The question is which of 13 crystals of four elements has a mean nearest-neighbour distance of 2.616 Å, to within 0.040 Å. The mean nearest-neighbour distance is calculated for one candidate at a time with PBE in the unnamed code. The mean atomic mass is available for all the candidates, as follows.

```
candidate,mean atomic mass (u)
Rb4Ni3Pd3S8 (C2),60.8
SnPb2Te2Se (P-3m1),144.5
K2HgSiSe4 (I-4),77.8
TiTa8AlC6 (P-6m2),99.7
MgNb2Pb3O9 (P-3m1),65.0
SrHf2PbO6 (I-42m),74.8
Zn3Cd2Te3Se2 (Cm),96.2
EuCdTeS (R3m),106.0
BaSrTi2O6 (P4mm),41.7
YMgBiSb (P4/nmm),111.0
ZnGaTlO4 (R3m),57.6
Mg2Hg2TeSe3 (P3m1),101.8
Ba2PbBiS6 (C2/m),88.3
```

For crystals of four elements, earlier data show a larger mean nearest-neighbour distance mostly accompanying a higher mean atomic mass. That trend informs which candidate comes next.

First up is Ba2PbBiS6, which gives 2.788 Å.

Too high. Moving to a lower mean atomic mass, we try K2HgSiSe4 (77.8 u), which gives 2.635 Å.

This crystal meets the target of 2.616 Å, so no further candidates need checking.